Tuning the volume per atom of MnP (Pnma) by strain along [010] under uniaxial stress

At which strain along [010] under uniaxial stress does the volume per atom of MnP (Pnma) reach 12.05 Å³, within 0.02 Å³? Calculations with PBE in VASP 6.6.1 answer this. Runs are possible only at the following settings: -1.5, 0, +1.5 and +3 %.

The search starts at +3 %, with a result of 12.15 Å³.

So far the result is too high, and because stretching a crystal usually gives it more volume, the search moves to +1.5 %: 12.05 Å³.

This meets the target within the tolerance. The search ends after two runs.